The goal is the biaxial strain in the (001) plane that brings the band gap of YSc2GaN4 (P4/mmm) to 0.32 eV, within 0.01 eV. We calculate with PBE in Quantum ESPRESSO. The data set contains runs at -1.5, -0.75, 0, +0.75 and +1.5 % only.

The search begins at 0 %, which gives 0.30 eV. That is too low, and one run does not show which way to go, so a second run follows at +0.75 %. It gives 0.32 eV. With this result inside the tolerance, the search is complete.